This record addresses the following question: which of 11 crystals that contain nitrogen has a mean nearest-neighbour distance of 2.07 Å, within 0.02 Å? The mean nearest-neighbour distance is calculated for one candidate at a time with SevenNet-l3i5 in SevenNet. The following table gives the known mean atomic mass for all candidates.

| candidate | mean atomic mass (u) |
|---|---|
| TiMo4N5 (R-3m) | 50 |
| HfTa3C2N2 (P3m1) | 97 |
| TaWCN (Pmm2) | 98 |
| TiVCN (P4/mmm) | 31 |
| Sc2Co2N3Cl3 (P-6m2) | 36 |
| GaInBN3 (P3m1) | 40 |
| Al2GaB3N6 (P3m1) | 20 |
| Ti2CrN3 (Immm) | 32 |
| B3AsPN (P3m1) | 25 |
| TiSi2GeN4O2 (P1) | 26 |
| Sc2BN3 (P6_3mc) | 24 |

The choice of candidate is guided by earlier results for crystals that contain nitrogen: where the mean atomic mass is higher, the mean nearest-neighbour distance is mostly larger as well.

Sc2Co2N3Cl3 is taken first. Its mean nearest-neighbour distance comes out as 2.15 Å.

As the result exceeds the target, the next candidate should have a lower mean atomic mass. B3AsPN, with 25 u, yields 1.78 Å.

The straight line through the two most recent results reaches the target at a mean atomic mass of about 34 u. Ti2CrN3, whose mean atomic mass of 32 u is nearest, yields 2.08 Å.

The result is close enough to 2.07 Å, so this is the crystal that was looked for. The search took three runs.